### Screening of crystals that contain germanium for a target minimum direct gap

Among 9 crystals that contain germanium, one with a minimum direct gap of 1.31 eV, within 0.06 eV, was sought. The minimum direct gap was calculated for one candidate at a time with VASP 6.6.1 at the PBE level.

For all candidates, the mean atomic mass was known beforehand. The values are given below.

```
candidate   structure  mean atomic mass (u)
YTaGe2O6        Fm-3m                  51.1
TiGeO4         I4_1md                  30.7
TiGeSn2O8        Cmm2                  40.5
Si9Ge5            R3m                  44.0
Rb2GeF6         P-3m1                  39.7
SiGe2SnO8         P-1                  35.0
SiGePbN4           Pm                  52.0
Mg2ZnGeO4        Amm2                  31.3
Ge2SnTe2Se         Cm                  99.7
```

The selection is guided by earlier results for crystals that contain germanium, in which a higher mean atomic mass mostly went with a smaller minimum direct gap.

The calculations began with Mg2ZnGeO4, whose minimum direct gap came out as 2.04 eV. The value exceeds the target. Accordingly, TiGeSn2O8, whose mean atomic mass is higher at 40.5 u, was calculated next and yielded 1.86 eV. A result above the target was obtained, so YTaGe2O6 was selected, having a higher mean atomic mass of 51.1 u. The calculation gave 1.28 eV. This crystal is therefore the one that was sought, and the search is ended.